### The electronic permittivity of crystals of space group R-3m compared with a target value

Among 13 crystals of space group R-3m, a crystal with an electronic permittivity of 7.1, within 0.2, is sought. Calculations with LDA in VASP are carried out for one candidate after another. The minimum direct gap of each candidate, known from earlier calculations, is listed in the following table.

```json
[
  {"candidate": "SrCaO2", "minimum direct gap (eV)": 3.35},
  {"candidate": "CsICl2", "minimum direct gap (eV)": 2.39},
  {"candidate": "Na2CdSe2O6", "minimum direct gap (eV)": 3.92},
  {"candidate": "RbLaO2", "minimum direct gap (eV)": 3.17},
  {"candidate": "NaLaO2", "minimum direct gap (eV)": 4.41},
  {"candidate": "Cs2CdSe2O6", "minimum direct gap (eV)": 4.04},
  {"candidate": "NaAlO2", "minimum direct gap (eV)": 5.25},
  {"candidate": "Li2ICl", "minimum direct gap (eV)": 3.15},
  {"candidate": "SrCdO2", "minimum direct gap (eV)": 2.30},
  {"candidate": "LiBiF4", "minimum direct gap (eV)": 4.20},
  {"candidate": "RbYTe2", "minimum direct gap (eV)": 1.90},
  {"candidate": "CsYTe2", "minimum direct gap (eV)": 1.71},
  {"candidate": "KLaO2", "minimum direct gap (eV)": 3.58}
]
```

Earlier results for crystals of space group R-3m show that those with a larger minimum direct gap mostly have a lower electronic permittivity. This was used to guide the choice of candidates.

SrCdO2 is calculated first. An electronic permittivity of 4.8 is obtained.

Since the value is too low, a candidate with a smaller minimum direct gap is chosen. CsYTe2 (1.71 eV) gives 7.2.

The target 7.1 is thereby met, so this crystal was taken as the one looked for.